We calculate the maximum zone-centre phonon frequency without LO shift of 15 crystals of space group I4/mmm one by one with PET-MAD-S 1.6 in UPET until one reaches 580.57 cm⁻¹ within 20.00 cm⁻¹. Earlier calculations provide the mean nearest-neighbour distance of each candidate, listed below.

| candidate | mean nearest-neighbour distance (Å) |
|---|---|
| TaNb7 | 2.8641 |
| Ti2Al12WMo | 2.6684 |
| Sb2TeS2 | 2.8578 |
| AgBi2 | 3.1464 |
| Nb2VCN2 | 2.1006 |
| Cd2SnTe3 | 3.0428 |
| TaNb2C3 | 2.2230 |
| Cd3Br4F2 | 2.4223 |
| Y2InN3 | 2.3476 |
| ScZn4 | 2.4843 |
| Li2AgF3 | 2.0020 |
| NbGa3 | 2.6819 |
| CaCu2 | 2.6340 |
| ThGeSe | 2.9931 |
| Hf2Cu | 2.8164 |

The search relies on earlier results for crystals of space group I4/mmm, in which a larger mean nearest-neighbour distance mostly comes with a lower maximum zone-centre phonon frequency without LO shift. We start with ThGeSe, which gives 196.26 cm⁻¹. We are below the target and move to a smaller mean nearest-neighbour distance: Y2InN3, at 2.3476 Å, yields 568.55 cm⁻¹. This crystal is the one the search looks for, so it ends here.